I want to find the thickness of a film with (110) faces at which GaAlSb2 (I-42d) has a band gap of 1.82 eV, within 0.03 eV. For this, I run HSE06 calculations in VASP. I can run the calculations only at the following settings: 4.3, 8.7, 13 and 17.4 Å.

I start at 13 Å. The result is 1.19 eV. The result falls short of the target. To see which way to move, I make a second run at 8.7 Å, which gives 1.25 eV. The direction was right, but the step too short. At 4.3 Å, further on, the result is 1.81 eV. The result lies within the tolerance. I end the search after three runs.